Task: which of 16 crystals of three elements has a mean nearest-neighbour distance of 2.098 Å, within 0.030 Å? We calculate the mean nearest-neighbour distance with vdW-DF3-opt1 in Quantum ESPRESSO, one candidate at a time.

The mean atomic mass of each candidate is already known. It is listed below.

| candidate | structure | mean atomic mass (u) |
|---|---|---|
| BaTiO3 | P4mm | 46.6 |
| Zr2Nb4C3 | P-3m1 | 65.6 |
| Mg2PN3 | Cmc2_1 | 20.3 |
| LaAlGe | P-6m2 | 79.5 |
| AsTeI | P3m1 | 109.8 |
| ZrCuGe2 | P4/nmm | 75.0 |
| AlGaBi2 | I-42d | 128.7 |
| AgGaS2 | R3m | 60.4 |
| GeSb2S4 | I-4m2 | 63.5 |
| Ta2PdO6 | P4_2/mnm | 62.7 |
| PdIrO2 | R-3m | 82.7 |
| Sc2GeTe | R-3m | 72.5 |
| Al3GaOs2 | C2 | 88.5 |
| PTeI | P3m1 | 95.2 |
| Cu8Se3O | F-43m | 63.4 |
| Ni2SiGe | P2_1 | 54.5 |

Which candidate comes next? For crystals of three elements, earlier results help. A higher mean atomic mass there mostly means a larger mean nearest-neighbour distance.

The search begins with Sc2GeTe, which gives 2.770 Å. Too high. We move to a lower mean atomic mass and choose Mg2PN3, whose mean atomic mass is 20.3 u. The result is 1.787 Å. We draw a straight line through the last two results. It points to a mean atomic mass of about 36.8 u. The closest remaining crystal is BaTiO3 (46.6 u). Its result is 2.093 Å. The result for BaTiO3 is 2.093 Å. This is within the tolerance, so the search ends after three runs.